Calculations with MACE-MPA-0+D3(BJ) in MACE are carried out on 14 crystals of three elements, one at a time, to find one with a bulk modulus of 33.96 GPa, within 7.00 GPa.

Values of the volume per atom from earlier calculations are available for each candidate and are shown in the table below.

| candidate | structure | volume per atom (Å³) |
|---|---|---|
| BiSb3Te6 | Pm | 32.18 |
| SnPbO3 | Cmcm | 14.30 |
| Ce2TiO6 | P-3m1 | 11.99 |
| As4S3O3 | C2 | 20.58 |
| MgSn3O4 | P4mm | 17.68 |
| AlIn7O12 | P1 | 11.97 |
| GaB3N4 | P-43m | 7.06 |
| SiGeP2 | Cm | 20.03 |
| ScAl3O6 | R-3 | 10.15 |
| Sn5Se2S8 | P-3m1 | 23.04 |
| In3SbP2 | Cc | 28.29 |
| Al3GaS6 | R3 | 17.33 |
| GaAgCl4 | C2/m | 23.74 |
| HfGeO4 | P2_12_12 | 10.73 |

Earlier results for crystals of three elements show that those with a larger volume per atom mostly have a lower bulk modulus. This relation is used to guide the choice of candidates. The first calculation is carried out for AlIn7O12 and yields a bulk modulus of 168.11 GPa. Since the result exceeds the target, the next candidate should have a larger volume per atom. Sn5Se2S8, at 23.04 Å³, is selected and yields 37.54 GPa. With this result the search is complete after two runs. The crystal matches 33.96 GPa within the tolerance.